Goal: an elastic constant C11 of 66.1 GPa, with a tolerance of 7.0 GPa. Candidates: 14 crystals that contain copper. Method: PET-OMat-S in UPET, one crystal per run. Earlier calculations give the volume per atom of each candidate:

| candidate | volume per atom (Å³) |
|---|---|
| AlNiCuAu (F-43m) | 13.7 |
| TaCu (NiAs type) | 16.4 |
| Al3NiCu2 (P-3m1) | 12.7 |
| AlCuTe2 (I-42d) | 28.0 |
| MgZn2Cu (Heusler) | 14.8 |
| CuAgPt (half-Heusler) | 17.1 |
| NaLi2CuS2 (P-6m2) | 15.7 |
| LaCoCuSi2 (I-4m2) | 16.6 |
| Al2Cu3Ag (P3m1) | 14.1 |
| MgCuPCl (P4/mmm) | 17.7 |
| La2CuRuSb4 (P-4m2) | 25.4 |
| Mg3Cu3P4 (P-43m) | 18.0 |
| Cu2PdSn (Heusler) | 15.1 |
| Co3Ni3Cu2 (R-3m) | 11.1 |

The choice rests on earlier results for crystals that contain copper. There, the elastic constant C11 is mostly lower where the volume per atom is larger.

1. First up: CuAgPt. Result: 145.0 GPa.
2. To bring the value down, the next candidate has a larger volume per atom: La2CuRuSb4 (25.4 Å³). It returns 101.2 GPa.
3. Too high. A crystal with a larger volume per atom comes next: AlCuTe2, at 28.0 Å³. It gives 67.4 GPa.

With this result, the crystal sought is identified.